This search looked among 13 crystals that contain boron for one with a volume per atom of 15.61 Å³, within 0.80 Å³, calculating one candidate after another with PBE in VASP. Known values of the mean atomic mass for the candidates were as follows:

```
candidate,mean atomic mass (u)
Nb3CdB (Pmmm),80
Ti2CuB2 (R-3m),36
InB3As4 (I-42m),56
AlB2Sb3 (I4/mmm),69
Ba7B (Fm-3m),122
NaB (CsCl type),17
HfSi2B2 (P6/mmm),51
B3C2 (Pn-3m),11
BO (Fmm2),13
CrB3S2 (P6/mmm),25
BN (Fddd),12
SrB (rock salt),49
HfIrB3 (P-6m2),81
```

Previous results for crystals that contain boron indicated that the volume per atom mostly rose with the mean atomic mass, those with a higher mean atomic mass having a larger volume per atom. The search followed this.

The first candidate was BO, with a volume per atom of 8.77 Å³. Being too low, the result pointed to a higher mean atomic mass. CrB3S2 (25 u) was calculated next and gave 17.91 Å³. A linear estimate from the last two results pointed to a mean atomic mass of about 22 u. The nearest remaining candidate was NaB (17 u), which gave 15.52 Å³. This was the crystal that was sought, and the search stopped after three runs.